The question was which strain along [1-100] under uniaxial stress gave Nb3VSiC3 (P3m1) a mean nearest-neighbour distance of 2.2178 Å, within 0.0010 Å. It was answered with calculations using PBE in Quantum ESPRESSO 7.5. Calculations could be carried out only at -3, -2, -1 and 0 %.

A first calculation was made at 0 %. The result was 2.2276 Å. At this point the result was too high. It is known that stretching a crystal usually moves its atoms apart. The search therefore moved to −2 %, which gave 2.2080 Å. A linear estimate from the last two runs put the target at about −1.0 %, so the next run was made at the nearest available setting, −1 %. It gave 2.2177 Å. This was within the tolerance of the target, and the search ended after three runs.